# The minimum direct gap of Si7SnC8 (R3m) as a function of biaxial strain in the (0001) plane

Using Quantum ESPRESSO 7.5 with PBE, we search for the biaxial strain in the (0001) plane giving Si7SnC8 (R3m) a minimum direct gap of 2.35 eV, within 0.01 eV. Runs can only be done at 0, +1, +2 and +3 %.

First, at 0 %: 2.28 eV. Since the opening run used a limiting setting and its value was too low, only one side is left to try. Running +1 % next gives 2.35 eV. Since this falls within the tolerance, no further run is needed.